This protocol describes a search through 16 crystals of space group P-3m1 for a volume per atom of 9.63 Å³, within 0.70 Å³. The candidates are calculated one by one with VASP 6.6.1 at the r2SCAN level. The table below lists the mean atomic mass of each candidate, which is already known.

| candidate | mean atomic mass (u) |
|---|---|
| Ti3NO2 | 31.60 |
| Ba2Ti3PbO9 | 51.30 |
| Sb2O3 | 58.30 |
| In4Au3Sn2 | 143.07 |
| MgSb2C2 | 58.37 |
| SrCd2P2 | 74.88 |
| SrMg2Sb2 | 75.95 |
| Zn2CdSb2 | 97.34 |
| Cs3SnPb2I9 | 138.26 |
| GaAg2BiO4 | 69.80 |
| Ti3AsO2 | 41.75 |
| GeSn | 95.67 |
| In2O3 | 55.53 |
| NaAg3C2O6 | 38.88 |
| PtSb2 | 146.20 |
| Cu3AuSn4 | 107.81 |

To guide the choice, we rely on a trend seen in earlier results for crystals of space group P-3m1: where the mean atomic mass is higher, the volume per atom is mostly larger as well.

The first calculation, for Sb2O3, gives 14.01 Å³. That is too high, so a crystal with a lower mean atomic mass is next: Ti3AsO2, with a mean atomic mass of 41.75 u. It gives 12.00 Å³. We are above the target and go to a lower mean atomic mass: the calculation for Ti3NO2, with a mean atomic mass of 31.60 u, yields 9.72 Å³. This crystal is therefore the one we were looking for, and the search ends after three runs.